Calculations with PBEsol, run in the unnamed plane-wave code, were set up to find the share of N replaced by As at which the volume per atom of ScAlIn4N6 (P3m1) reached 18.035 Å³, give or take 0.600 Å³. Only a fixed set of settings was available for the simulations: 0, 33.3, 66.7, 83.3 and 100 %.

Starting at 0 %, the calculation returned 14.409 Å³. An extreme setting opened the search and produced a value below the target. The next step therefore went the only way left, to 33.3 %, where the result was 17.788 Å³. With that, the target of 18.035 Å³ was met, and the search stopped.